At which biaxial strain in the (100) plane does the density of GaIn4As3P2 (Imm2) come to 4.78 g/cm³, within 0.01 g/cm³? This is determined here by calculations with MACE-MPA-0, carried out in MACE. Only the settings 0, +1, +2 and +3 % were available for the runs.

The search begins at +1 %, with a result of 4.90 g/cm³.

At this point the result is too high. It is known that stretching a crystal usually lowers its density. This points the search toward +3 %, where the value is 4.78 g/cm³.

Since this falls within the tolerance, the search is finished.